**Selecting from crystals of space group P3m1 by minimum direct gap**

Which of 8 crystals of space group P3m1 has a minimum direct gap of 0.59 eV, within 0.07 eV? To answer this, we calculate the minimum direct gap with PBE in Quantum ESPRESSO 7.5, one candidate at a time. These calculations start from structures that had been relaxed with PBEsol, not with the method used for the values themselves.

We start from the mean atomic mass, which is known for all candidates. It is listed here:

<table>
<tr><th>candidate</th><th>mean atomic mass (u)</th></tr>
<tr><td>MgZnCd4Te4Se2</td><td>100.64</td></tr>
<tr><td>ZnCdSeS</td><td>72.21</td></tr>
<tr><td>Si3SnO8</td><td>27.58</td></tr>
<tr><td>SiGe2</td><td>57.78</td></tr>
<tr><td>Al3SbAsP</td><td>51.43</td></tr>
<tr><td>Al2CS</td><td>24.51</td></tr>
<tr><td>GaIn2P3</td><td>65.38</td></tr>
<tr><td>TiSiC2</td><td>24.99</td></tr>
</table>

For crystals of space group P3m1, a higher mean atomic mass has mostly gone together with a smaller minimum direct gap in earlier results. We use this to decide which candidate to try.

1. Our first choice is Al2CS, and its minimum direct gap turns out to be 2.24 eV.
2. This is above the target. A higher mean atomic mass should help. ZnCdSeS has a mean atomic mass of 72.21 u, and its result is 1.23 eV.
3. Too high. MgZnCd4Te4Se2, with a higher mean atomic mass of 100.64 u, comes next. It yields 0.57 eV.

This crystal therefore meets the target, and the search stops after three runs.